Screening crystals that contain phosphorus for a given minimum direct gap

Using SCAN in VASP 6.6.1, we calculate the minimum direct gap of 10 crystals that contain phosphorus one by one until a value of 0.98 eV, within 0.06 eV, is found. Prior to these calculations, the structures were relaxed with r2SCAN. The table below gives the known mean atomic mass for every candidate.

| candidate | mean atomic mass (u) |
|---|---|
| Ga4As3P (Pmm2) | 67 |
| B6PN5 (Cm) | 14 |
| Al6AsP5 (Cm) | 33 |
| AlBP2 (P3m1) | 25 |
| AlIn4As3P2 (R3m) | 77 |
| MgCdGe2P4 (I-4) | 51 |
| GaInAsP (Pm) | 73 |
| AlGaAsP (Cm) | 51 |
| GaBAsP (R3m) | 47 |
| GaInAsP (R3m) | 73 |

The choice of candidates follows a trend from earlier results for crystals that contain phosphorus: a higher mean atomic mass mostly comes with a smaller minimum direct gap. GaInAsP (Pm) is calculated first and gives a minimum direct gap of 0.54 eV. Being below the target, the result calls for a lower mean atomic mass. The next candidate, Ga4As3P at 67 u, gives 1.00 eV. The search is thus complete after two runs, with this crystal as the result.